The aim is to find the biaxial strain in the (0001) plane at which the mean nearest-neighbour distance of LiI (wurtzite) reaches 2.800 Å, within 0.001 Å. Calculations with PET-OMat-S in UPET 0.3.1 answer this. Runs could be carried out at -1.2, 0, +1.2 and +2.4 % and at no other setting.

The first run, at 0 %, gives 2.788 Å. The value obtained so far was too low. It is known that stretching a crystal usually moves its atoms apart. The next run therefore used +2.4 %, on the side this points to. It gave 2.801 Å. The result meets the target of 2.800 Å within the tolerance. No further run is needed, and the search ends after two runs. An interpolation between the runs places the exact value of 2.800 Å at about +2.22 %.